Search among crystals of three elements for a target maximum instantaneous d-shell moment

This search goes through 15 crystals of three elements to find a maximum instantaneous d-shell moment of 3.9 μB within 0.1 μB. The calculations use PBEsol+DMFT in w2dynamics, one candidate at a time. Structure relaxation had been done separately with PBEsol. The DMFT results are for the paramagnetic state at 600 K.

Earlier calculations provide the maximum lasting d-shell moment for every candidate. The following table collects these values.

| candidate | structure | max. lasting moment of a d shell (μB) |
|---|---|---|
| Mn4Co3Pt | P4/mmm | 3.530 |
| BaNbO3 | cubic perovskite | 0.184 |
| Mn3Ge2Sn | P6/mmm | 1.815 |
| Mn4Si3Ge | R3 | 0.776 |
| BaMn2In2 | I4/mmm | 3.743 |
| ZnFeCo2 | Heusler | 2.443 |
| TiVO4 | Cmmm | 0.888 |
| MoCS | Cmc2_1 | 0.066 |
| CsFeSb | P4/nmm | 1.654 |
| MgVO2 | C2/m | 2.859 |
| MnCoF6 | R-3 | 2.963 |
| MnGaNi2 | I4/mmm | 3.345 |
| BaTiSe3 | P4mm | 0.010 |
| Al2Fe4Co | R-3m | 1.848 |
| Fe3GePb2 | P-6m2 | 1.422 |

Earlier results for crystals of three elements show that those with a larger maximum lasting d-shell moment mostly have a larger maximum instantaneous d-shell moment. This guides the choice among the candidates.

1. The first candidate is TiVO4, with a maximum instantaneous d-shell moment of 1.5 μB.
2. Too low a result calls for a larger maximum lasting d-shell moment. The candidate BaMn2In2, at 3.743 μB, gives 3.8 μB.

The crystal therefore meets the target. No further candidates were examined.